At which pressure does the volume per atom of LaBO3 (Pnma) equal 11.622 Å³, within 0.060 Å³? The question is answered by PBEsol calculations in the unnamed plane-wave code. Results may be obtained at 0, 1.5, 3 and 6 GPa, but not at intermediate or other settings.

A first calculation at 0 GPa gives a value of 12.115 Å³. At this stage the result was too high. It is known that pressure lowers the volume per atom. Accordingly, the search moved to 3 GPa, where the calculated value was 11.797 Å³. A linear estimate from the last two runs places the target near 4.7 GPa. The closest available setting is 6 GPa, which gives 11.510 Å³. No setting was found. The results for 3 GPa and 6 GPa enclose the target of 11.622 Å³ without either lying within the tolerance. A straight line between them meets the target at about 4.8 GPa. Of the two, 6 GPa gives the nearer value, 11.510 Å³.